**Worked example: which biaxial strain in the (0001) plane yields the wanted band gap for WGe3Pb3O12 (R3)**

Our target is a band gap of 3.564 eV for WGe3Pb3O12 (R3), with a tolerance of 0.009 eV. The quantity to vary is the biaxial strain in the (0001) plane. Calculations are done with PBE in CP2K. The geometries used here come from an earlier relaxation with PBEsol. Only the settings -2, -1, 0, +1 and +2 % are available for the calculations.

At 0 %, the calculation gives 3.652 eV.

The result is above the target. To learn which way the value moves, we run at −2 %. This gives 3.566 eV. This lies within the tolerance, so we are done.